### Screening crystals of space group Cm for a target band gap

Among 10 crystals of space group Cm, a crystal with a band gap of 0.44 eV, within 0.07 eV, was sought. Candidates were calculated one after another with PBEsol in Quantum ESPRESSO.

The following table lists the known mean atomic mass of each candidate.

```
candidate,mean atomic mass (u)
Zn3CdTeSe3,84.13
Sc2InBiO6,50.97
Ga5Sb2As3,81.69
HfNb5C3N3,60.09
Al3Ga2AsP4,41.92
Ga5InP6,54.11
Ga4InP5,54.86
MnHgS2,79.91
GaSn11,114.63
Zn4SeS3,54.58
```

Earlier results for crystals of space group Cm showed that those with a higher mean atomic mass mostly had a smaller band gap, and this guided the choice of candidates.

1. First, Ga5Sb2As3 was calculated, with a result of 0.00 eV.
2. The value fell short of the target, and MnHgS2, whose mean atomic mass of 79.91 u was lower, was calculated next. It gave 0.43 eV.

The search therefore ended with this crystal, which came within the tolerance of the target.